# The biaxial strain in the (001) plane required for a prescribed volume per atom in IrRuSiGe (P4mm)

This search targets a volume per atom of 13.464 Å³ (within 0.010 Å³) for IrRuSiGe (P4mm) by varying the biaxial strain in the (001) plane. All runs use PBEsol in VASP 6.6.1. Only the settings -1, -0.5, 0, +0.5 and +1 % could be computed, so the answer has to be chosen from among them.

I begin at 0 %, where I find 13.409 Å³.

At this point my result was too low. It is known that stretching a crystal usually gives it more volume, so the next setting I chose was +1 %, and it yielded 13.522 Å³.

A linear estimate from the last two points gives about +0.49 %. I therefore run at +0.5 %, the nearest available setting, and get 13.467 Å³.

The result agrees with 13.464 Å³ within the tolerance, which concluded the search. In total I made three runs.